Finding a crystal of the right effective hole mass among crystals of two elements

The question is which of 8 crystals of two elements has an effective hole mass of 0.71 mₑ to within 0.03 mₑ. The effective hole mass is obtained candidate by candidate from AM05 calculations in SIESTA. All structures had been relaxed with r2SCAN before the properties were calculated with a different method. The following table gives the band gap of every candidate, as found in earlier calculations.

| candidate | structure | band gap (eV) |
|---|---|---|
| Bi2O3 | P2_1/c | 2.2 |
| ZrO2 | fluorite | 3.2 |
| HfO2 | fluorite | 3.8 |
| Cs2Te3 | Cmc2_1 | 0.5 |
| GeC7 | Cm | 1.5 |
| Ta2S5 | C2/c | 0.3 |
| Ge3C5 | Cm | 1.0 |
| TiO2 | fluorite | 1.1 |

Among crystals of two elements, a larger band gap has mostly gone together with a larger effective hole mass in earlier results. This trend, which we apply only within crystals of two elements, guides our choice.

1. The search starts with Ta2S5, for which the result is 0.40 mₑ.
2. As this falls short, the next choice is GeC7, whose band gap of 1.5 eV is larger, and its result is 0.54 mₑ.
3. A linear estimate based on the last two results gives a band gap of about 3.0 eV, and ZrO2, with 3.2 eV, is closest among the remaining candidates. Its result is 0.70 mₑ.

We have therefore found the crystal in question and can stop here.